Calculations with r2SCAN+D3(BJ) in VASP 6.6.1 are used to find the pressure at which the lattice parameter c of HgSe (P3_221) comes to 9.769 Å, allowing a deviation of 0.006 Å. The available settings are restricted to 0, 0.5, 1 and 2 GPa, and no intermediate values can be computed.

At 0.5 GPa, the starting point, the result is 9.782 Å. At this stage the result is too high. It is known that pressure usually shortens the lattice parameters, and the search therefore moves to 1 GPa, where the value is 9.754 Å. Although the target of 9.769 Å is enclosed by the results for 0.5 GPa and 1 GPa, two neighbouring settings, both miss the tolerance. The best available setting is therefore 0.5 GPa, with 9.782 Å. By linear interpolation, the target would be reached at about 0.73 GPa.